The band gap of crystals of space group P2/c: locating a target value

Exercise: which of 11 crystals of space group P2/c has a band gap of 3.3 eV, within 0.1 eV? The band gap is calculated with PBEsol in VASP 6.6.1, one candidate at a time.

From earlier calculations, each candidate has a known formation energy. The table gives them.

\begin{tabular}{lr}
\hline
candidate & formation energy (eV/atom) \\
\hline
NdTaO4 & -3.27 \\
NbBiO4 & -2.23 \\
Ag2Au2Pt & -0.03 \\
ZnWO4 & -2.00 \\
GdTaO4 & -3.34 \\
LaNbO4 & -3.26 \\
ZnWS4 & -0.39 \\
NbGeO4 & -2.20 \\
InAgW2O8 & -1.84 \\
HfSnO4 & -2.70 \\
ZnWSe4 & -0.19 \\
\hline
\end{tabular}

What do earlier results tell us? For crystals of space group P2/c, the band gap is mostly smaller when the formation energy is higher. We pick candidates with this in mind.

1. For Ag2Au2Pt, the first candidate, we get 0.0 eV.
2. Too low. We move to a lower formation energy and choose HfSnO4 (-2.70 eV/atom). This gives 3.3 eV.

This crystal meets the target of 3.3 eV. We stop after two runs.